**Search over biaxial strain in the (0001) plane for a target density in GaIn2Te2Se (P3m1)**

The aim is to find the biaxial strain in the (0001) plane that brings the density of GaIn2Te2Se (P3m1) to 6.905 g/cm³, within 0.010 g/cm³. We answer this with PET-OMAD-S in UPET 0.3.1. The available settings are limited to -4.5, -3, -1.5 and 0 %.

Our starting point is 0 %, with a result of 6.723 g/cm³. We know that stretching a crystal usually lowers its density. As the present value is too low, the search continues with -1.5 % and obtains 6.818 g/cm³. From a straight line through the two most recent runs, the target lies at roughly -2.9 %. At -3 %, the closest available setting, we find 6.912 g/cm³. The search therefore ends after three runs, since the result falls within the tolerance.